### Which of the crystals that contain silicon has the wanted minimum direct gap

Among 8 crystals that contain silicon, we look for a minimum direct gap of 5.026 eV, within 0.100 eV. Calculations with TPSS in VASP test the candidates one after another. Before these calculations, the crystal structures had been relaxed with another method, PBEsol.

Known beforehand is the mean atomic mass of each candidate:

```
candidate   structure  mean atomic mass (u)
HfSiO4         P4/nbm                  45.1
MgZnSi2N4          Pc                  25.2
Si2GeSnO8        Cmm2                  31.3
SiO2         P4_12_12                  20.0
Si2Ge3SnN8         Pm                  36.1
Zn2SiO4         I-42d                  31.8
Sr6SiGeO2        Imm2                  65.8
Si3GeO8            C2                  23.7
```

Among crystals that contain silicon, a higher mean atomic mass mostly goes with a smaller minimum direct gap. Earlier results show this. We use it to pick the next candidate. Candidate one is Zn2SiO4. Its calculated minimum direct gap is 2.995 eV. The value is below the target. Next is SiO2, with a lower mean atomic mass of 20.0 u. It gives 6.019 eV. By a straight line through the last two points, the target needs a mean atomic mass near 23.9 u. Si3GeO8 is closest, at 23.7 u, and gives 5.093 eV. It meets the tolerance. This crystal is the answer, found after three runs.